Calculations with PBEsol in the unnamed code are used to search 9 crystals that contain platinum for one with a phonon-limited resistivity at 300 K of 4.29 μΩ cm, within 0.60 μΩ cm. Only one candidate is calculated at a time.

The Drude plasma energy of each candidate is known from earlier calculations and is listed in the table below.

\begin{tabular}{lrr}
\hline
candidate & structure & Drude plasma energy (eV) \\
\hline
PtSb & NiAs type & 6.5 \\
SrGa3Pt & I4mm & 5.6 \\
Cu2Pt & CdI2 type & 7.2 \\
PtTe2 & CdI2 type & 4.7 \\
PtRhMo2 & Pmm2 & 5.9 \\
Al2NiPt & Heusler & 7.3 \\
Al3PtRu2 & Cmmm & 5.1 \\
CuPt & WC type & 6.9 \\
Ga3Pt2 & P-3m1 & 5.2 \\
\hline
\end{tabular}

Earlier results for crystals that contain platinum show a tendency for a higher Drude plasma energy to go with a lower phonon-limited resistivity at 300 K, and this tendency guides the search.

The search is begun with Cu2Pt, for which 2.80 μΩ cm is obtained. This is too low, so a crystal with a lower Drude plasma energy is taken next: CuPt, whose Drude plasma energy is 6.9 eV. It gives 4.24 μΩ cm. For CuPt, a value of 4.24 μΩ cm is found, which meets the target. The search is therefore complete after two runs.